**Reaching a target density in SiGeSnO6 (P1) through the biaxial strain in the (010) plane**

The question is at which biaxial strain in the (010) plane the density of SiGeSnO6 (P1) reaches 3.95 g/cm³, within 0.01 g/cm³. I answered it with PBEsol calculations in VASP 6.6.1. Only 0, +0.8, +1.6 and +2.4 % are available as settings for the runs.

The first run, at 0 %, gives 4.04 g/cm³. So far the value is too high. The next setting follows from the fact that stretching a crystal usually lowers its density, which points to +0.8 %. Its result is 4.01 g/cm³. A straight line through the last two runs reaches the target at about +2.40 %. The nearest available setting is +2.4 %, which gives 3.95 g/cm³. That is within the tolerance, so the search stops here.